Locating a crystal with a given bulk modulus among crystals that contain arsenic

The search is among 13 crystals that contain arsenic. The target is a bulk modulus of 50 GPa, within 2 GPa. Calculations are made singly, with PBE in the unnamed code.

Values of mean nearest-neighbour distance from earlier calculations are available for all candidates. They are shown here.

| candidate | mean nearest-neighbour distance (Å) |
|---|---|
| Ga3SbAs2 (Pm) | 2.516 |
| ZrAs2S6 (P4_2/m) | 2.220 |
| MgTl2As2 (R-3m) | 2.853 |
| In3Sb2As (P3m1) | 2.773 |
| GaInAsP (P3m1) | 2.509 |
| GaInAsP (I2_12_12_1) | 2.475 |
| Cd2Sn2AsP3 (C2) | 2.574 |
| Ga2SbAs (P-4m2) | 2.564 |
| K4Na2Al2As3P (Cm) | 2.849 |
| Al6As5P (Cm) | 2.441 |
| Ga2AsP (R3m) | 2.416 |
| Cd2Sn2As3P (C2) | 2.608 |
| GaInAs2 (P3m1) | 2.542 |

Earlier results for crystals that contain arsenic show that those with a larger mean nearest-neighbour distance mostly have a lower bulk modulus. This is used to guide the choice.

The first choice is GaInAsP (I2_12_12_1), with a result of 60 GPa. The result is too high. A larger mean nearest-neighbour distance is therefore sought. Cd2Sn2AsP3 is chosen (2.574 Å), and it gives 54 GPa. By a linear estimate, a mean nearest-neighbour distance of about 2.640 Å is needed. The closest remaining candidate is Cd2Sn2As3P (2.608 Å). The result is 49 GPa. This crystal is accordingly the one looked for, and no further crystals are examined.